### Finding a crystal with a given c-axis Drude plasma energy among crystals of space group P-6m2

The goal is a c-axis Drude plasma energy of 8.5 eV, within 0.2 eV. The candidates are 11 crystals of space group P-6m2. We compute them one by one using r2SCAN in the unnamed plane-wave code. Earlier calculations already give the Fermi velocity for each candidate. The table shows them.

| candidate | mean Fermi velocity (×10⁵ m/s) |
|---|---|
| TaNbSi2 | 4.133 |
| TaMoC2 | 3.774 |
| Mo2SiP | 4.499 |
| Mo2SiC | 4.513 |
| WMoN2 | 6.367 |
| WMoC2 | 5.530 |
| Cu3Pt | 8.751 |
| TiAl2Rh | 3.625 |
| Mo2GeC | 4.629 |
| Cu2AgSb | 8.568 |
| LaAlGa | 4.923 |

Among crystals of space group P-6m2, earlier results link the two properties. A higher Fermi velocity mostly comes with a higher c-axis Drude plasma energy. That guides the next choice. We start with TaNbSi2. The result is 5.8 eV. Too low. We move to WMoN2, whose Fermi velocity is higher at 6.367 ×10⁵ m/s. That gives 8.4 eV. This is close enough to 8.5 eV. So this crystal is the one we wanted.